For Ga5As4P (Imm2), the biaxial strain in the (001) plane is sought at which the mean nearest-neighbour distance equals 2.4052 Å to within 0.0020 Å. The runs use LDA in GPAW 26.7.0. Calculations can be done at -1.5, 0, +1.5 and +3 % and at no other setting.

A first calculation at −1.5 % yields 2.3931 Å. It is known that stretching a crystal usually moves its atoms apart. With the current value too low, the search continues at +1.5 %, which yields 2.4177 Å.

By a linear estimate from the last two runs, the target lies at about 0.0 %. The next run is at 0 %, the nearest available setting, and gives 2.4053 Å. This agrees with 2.4052 Å to within the tolerance, and the search is complete.